Matching a prescribed band gap within a set of crystals of four elements

Which of 16 crystals of four elements has a band gap of 2.399 eV, within 0.100 eV? We calculate band gap for one candidate at a time, at the LDA (VWN) level with FLEUR MaX-R8.1. All structures had previously been relaxed at the PBE level.

For every candidate, mean atomic mass is known in advance:

```
candidate   structure  mean atomic mass (u)
HfVAlC          P-3m1                  67.1
NbWSiC         P4/mmm                  79.2
ZnCdSeS          Pmm2                  72.2
Sc3GaInN5          Cm                  38.9
La2TiZnO6         R-3                  48.7
SrTi2PbO6      P4/mmm                  48.7
Zr2Co2BiSb      P-4m2                 105.2
NbCrSiC        P4/mmm                  46.2
ScAlGa2N4       P-42m                  33.4
Li2HfMoO6          R3                  38.4
Sr2ZnMoO6       Fm-3m                  43.3
Li2TaNbO6        P4/m                  38.4
Al4Co2NiPt     P4/mmm                  59.9
Cd6TeSe2S3       P3m1                  88.0
Ti2Ta3NbC6         C2                  67.0
Ca6BiSbN2       Fm-3m                  59.9
```

The choice of candidates relies on a trend from earlier results for crystals of four elements: a higher mean atomic mass mostly goes with a smaller band gap.

We begin with Zr2Co2BiSb, obtaining 0.994 eV. A lower mean atomic mass is needed, and NbWSiC (79.2 u) is calculated next, returning 0.000 eV. For NbWSiC, the value departs from the target despite the guidance from mean atomic mass. Other factors evidently matter, and the search goes on. Since the value is too low, ScAlGa2N4 is tried next, having a lower mean atomic mass of 33.4 u. It yields 2.393 eV. Since this agrees with the target of 2.399 eV, the search ends with this crystal.